At which pressure does the density of SrAgOF (P4/nmm) reach 6.260 g/cm³, to within 0.030 g/cm³? We answer this with PBE calculations in VASP. Keep in mind that runs can be done only at 0, 2, 4 and 8 GPa.

At 0 GPa, the first result is 5.970 g/cm³. The value so far is too low. Since pressure raises the density, the next run uses 4 GPa, which gives 6.279 g/cm³. This result is close enough to 6.260 g/cm³, so we stop here.